The volume per atom of MoN2 (P6_3/mmc) as the strain along [1-100] under uniaxial stress is varied

The task is to find the strain along [1-100] under uniaxial stress at which MoN2 (P6_3/mmc) has a volume per atom of 9.49 Å³, to within 0.01 Å³, using calculations with optB86b-vdW in VASP. The calculations in this exercise can only be run at the following settings: 0, +0.8, +1.6 and +2.4 %.

At 0 %, where we start, the calculation gives 9.44 Å³.

Since the value is too low and stretching a crystal usually gives it more volume, there is no need to test settings on the other side. The next run, at +0.8 %, produces 9.49 Å³.

Since the value now falls within the tolerance, no further runs are needed, and the search finishes after two runs.